Matching a set band gap on the k-point mesh within crystals that contain lanthanum

This section looks for a crystal among 13 crystals that contain lanthanum whose band gap on the k-point mesh is 0.34 eV, within 0.08 eV. Candidates are calculated one after another with PBE+U in VASP 6.6.1. A gap below 0.1 eV counts as zero. The table below lists the formation energy of each candidate, taken from earlier calculations.

| candidate | structure | formation energy (eV/atom) |
|---|---|---|
| Na2La2Cr3O10 | Immm | -2.584 |
| La4MgV3O12 | P-1 | -3.335 |
| La8Cr2Ni2O17 | C2 | -3.218 |
| La2Mn2O7 | Cmc2_1 | -2.805 |
| La8CoNi3O17 | C2 | -3.008 |
| Sr3LaCoO6 | R-3c | -2.848 |
| LaGdSiP9 | P2_1/m | -0.457 |
| CaLa2VO6 | R-3 | -3.387 |
| La3Cr5SiO14 | P3 | -2.854 |
| La5CoOs3O16 | P-1 | -2.740 |
| LaV4Cu3O12 | C2/m | -2.204 |
| Ca3LaVO6 | C2/c | -3.154 |
| La2GdV2C6 | I4/mmm | 0.087 |

Guided by earlier results for crystals that contain lanthanum, the search assumes that a higher formation energy mostly means a smaller band gap on the k-point mesh. First in line is CaLa2VO6, with a band gap on the k-point mesh of 1.79 eV. Since the value is above the target, a candidate with a higher formation energy is chosen: LaV4Cu3O12, at -2.204 eV/atom. Its result is 0.00 eV. A linear estimate from the last two results gives a formation energy of about -2.429 eV/atom. With -2.584 eV/atom, Na2La2Cr3O10 is the closest of the remaining crystals, and it yields 0.00 eV. The result falls short of the target. Moving to a lower formation energy, the next candidate is La8CoNi3O17 (-3.008 eV/atom), which gives 0.33 eV. That makes it the crystal sought, and the search stops after four runs.